Which biaxial strain in the (001) plane gives ScGa3O6 (Cm) the wanted volume per atom

To find the biaxial strain in the (001) plane at which the volume per atom of ScGa3O6 (Cm) is 11.638 Å³, within 0.020 Å³, I ran a series of calculations with PBEsol in VASP 6.6.1. Bear in mind that the calculations can be set up at 0, +1, +2 and +3 % and at no other settings.

At 0 %, the first calculation came out at 11.169 Å³. The value so far was too low, and since stretching a crystal usually gives it more volume, the next setting had to lie on the side that corrects this. I chose +2 %, which gave 11.481 Å³. A linear estimate from the last two runs gives roughly +3.0 %, and since +3 % is the nearest available setting, I ran that and obtained 11.643 Å³. Since this lies within the tolerance, the search was complete after three runs.